Which of 8 sheets that contain iodine has an electron affinity of 1.889 eV, within 0.060 eV? The electron affinity is calculated with r2SCAN+rVV10 in VASP, one candidate at a time. The following table gives each candidate with its band gap, taken from earlier calculations.

| candidate | form | band gap (eV) |
|---|---|---|
| CdI2 | 4 layers | 2.774 |
| ZrIN | 2 layers | 0.986 |
| ZrI2 | single layer | 0.539 |
| PbIF | 2 layers | 2.455 |
| Mg3ICl5 | 2 layers | 5.618 |
| PbI2 | single layer | 2.946 |
| GeI2 | 3 layers | 2.272 |
| TlI | 3 layers | 2.571 |

Since earlier results for sheets that contain iodine mostly pair a larger band gap with a smaller electron affinity, the candidates are chosen accordingly.

For the first candidate, ZrIN, the electron affinity comes out as 4.437 eV.

Being above the target, this calls for a larger band gap. Mg3ICl5, at 5.618 eV, gives 1.893 eV.

This crystal meets the target of 1.889 eV within the tolerance, and the search stops.